Which of 15 crystals that contain magnesium has a minimum direct gap of 2.841 eV, within 0.100 eV? The minimum direct gap is calculated with PBEsol+D3(BJ) in GPAW, one candidate at a time. All calculations used structures relaxed beforehand with PBEsol.

The mean atomic mass of each candidate, known beforehand, is listed here.

| candidate | structure | mean atomic mass (u) |
|---|---|---|
| Mg3Zn4CdO8 | Pm | 35.9 |
| MgCd2S3 | Imm2 | 57.6 |
| MgZnO2 | R-3m | 30.4 |
| Mg6Cd2Se3S5 | P3m1 | 48.0 |
| MgZn2SeS2 | P3m1 | 49.7 |
| CaMg2BiAs | P3m1 | 74.5 |
| Li6MgF8 | Fm-3m | 14.5 |
| MgZnS2 | R3m | 38.5 |
| MgZn2Te3 | P3m1 | 89.6 |
| MgSiO3 | Cm | 20.1 |
| MgBeHg2Te4 | P3m1 | 118.1 |
| MgZnCdTe3 | P3m1 | 97.5 |
| MgSiSeC | R3m | 35.8 |
| MgZnSe2 | R3m | 61.9 |
| MgS | rock salt | 28.2 |

Earlier results for crystals that contain magnesium show that those with a higher mean atomic mass mostly have a smaller minimum direct gap. This guides the choice of candidates.

We start with MgZnCdTe3: 0.978 eV. Below target, so the search moves to CaMg2BiAs, with a lower mean atomic mass (74.5 u), and obtains 0.466 eV. For CaMg2BiAs, the rule of thumb fails: the result moved away from the target. The mean atomic mass alone does not settle the matter, so the search goes on. To bring the value up, MgZnS2 is chosen for its lower mean atomic mass of 38.5 u. It yields 2.342 eV. A linear estimate from the last two results points to a mean atomic mass near 28.9 u. The closest remaining candidate is MgS, at 28.2 u, with 3.712 eV. The last two results, on a straight line, place the target near a mean atomic mass of 34.7 u. We take MgSiSeC, the closest of the rest at 35.8 u, and obtain 0.280 eV. Linear estimate from the last two results: a mean atomic mass of about 30.1 u. Nearest remaining candidate: MgZnO2 (30.4 u). Result: 2.908 eV. The search therefore ends: this is the crystal sought.